### Searching films with (11-20) faces that contain selenium for a wanted surface energy

The question here is which of 12 films with (11-20) faces that contain selenium reaches a surface energy of 0.345 J/m², give or take 0.009 J/m². We calculated the surface energy one candidate at a time, using PET-OMat-S+D3(BJ) in UPET. The table below lists the mean nearest-neighbour distance of each candidate, taken from earlier calculations.

| candidate | crystal structure | film | mean nearest-neighbour distance (Å) |
|---|---|---|---|
| Cd2HgTe2Se(11-20) | P3m1 | 6.8 Å | 2.720 |
| MgSe(11-20) | wurtzite | 8.4 Å | 2.521 |
| Zn3Cd2SeS4(11-20) | R3m | 8.0 Å | 2.366 |
| Cd3TeSeS(11-20) | P3m1 | 6.5 Å | 2.595 |
| Zn2TeSe(11-20) | R3m | 8.3 Å | 2.469 |
| AlInSe3(11-20) | R3c | 6.6 Å | 2.480 |
| ZnCd3Te2Se2(11-20) | P3m1 | 8.9 Å | 2.618 |
| Zn4SeS3(11-20) | P3m1 | 7.7 Å | 2.302 |
| MgCdSe2(11-20) | P3m1 | 8.6 Å | 2.556 |
| Zn2CdSeS2(11-20) | P3m1 | 7.9 Å | 2.357 |
| Zn2SeS(11-20) | P3m1 | 5.8 Å | 2.322 |
| ZnSe(11-20) | wurtzite | 8.1 Å | 2.411 |

To pick candidates, we used a trend from earlier results for films with (11-20) faces that contain selenium. There, a larger mean nearest-neighbour distance mostly comes with a lower surface energy.

We started with AlInSe3(11-20), which gives 0.522 J/m².

This is higher than we want, so we went to Cd2HgTe2Se(11-20), whose mean nearest-neighbour distance of 2.720 Å is larger. We get 0.349 J/m².

That is close enough, so this is the one.